## The electron affinity of SnSb2Te4 (single layer) as a function of biaxial strain in its plane

Calculations with PBE+SOC in VASP are used to answer one question: at which biaxial strain in its plane does SnSb2Te4 (single layer) reach an electron affinity of 4.600 eV, within 0.020 eV? A different method, PBEsol, was used to relax the structures first. The choice is restricted. Runs are possible at -1, 0, +1 and +2 %, and not at values in between.

A first calculation at +1 % gives 4.473 eV. Too low. Since one run gives no direction, the next run is at -1 %, and it yields 4.206 eV. From the last two points, a straight line predicts the target at roughly +2.0 %. At +2 %, the nearest available setting, we get 4.601 eV. The run at +2 % gives 4.601 eV, which is close enough to 4.600 eV. The search ends after three runs.